**Picking a candidate from crystals with the rock-salt structure that contain oxygen by mean nearest-neighbour distance**

We are looking among 13 crystals with the rock-salt structure that contain oxygen for one with a mean nearest-neighbour distance of 2.1192 Å, give or take 0.0200 Å. Candidates are calculated one by one with PET-OMat-S in UPET 0.3.1.

For reference, the known values of mean atomic mass are:

\begin{tabular}{lr}
\hline
candidate & mean atomic mass (u) \\
\hline
ZnO & 40.7 \\
CdO & 64.2 \\
CuO & 39.8 \\
ZrO & 53.6 \\
SmO & 83.2 \\
YO & 52.5 \\
SrO & 51.8 \\
PbO & 111.6 \\
SnO & 67.4 \\
CoO & 37.5 \\
CeO & 78.1 \\
YbO & 94.5 \\
MgO & 20.2 \\
\hline
\end{tabular}

Among crystals with the rock-salt structure that contain oxygen, those with a higher mean atomic mass mostly have a larger mean nearest-neighbour distance as well, judging by earlier results. That shapes which candidate we try.

We start with PbO. Its mean nearest-neighbour distance is 2.6305 Å. The result is above target, so a lower mean atomic mass is called for. CuO has 39.8 u and comes out at 2.1222 Å. The search is done, since this crystal is the match. Total: two runs.